### In-plane stress of Si7Ge (R3m) as a function of biaxial strain in the (0001) plane

The aim is to find the biaxial strain in the (0001) plane at which the in-plane stress of Si7Ge (R3m) reaches 3.21 GPa, within 0.30 GPa. This is determined by calculations with PBEsol in Quantum ESPRESSO 7.5. Calculations are available only at the following settings: -1.6, -0.8, +0.8 and +1.6 %.

The search begins at +0.8 %, where the result is 1.63 GPa.

The present value is too low. As more stretching needs more tensile stress, the appropriate next setting is +1.6 %. The calculation at this setting gives 3.21 GPa.

This is sufficiently close to 3.21 GPa, and the search concludes at this point.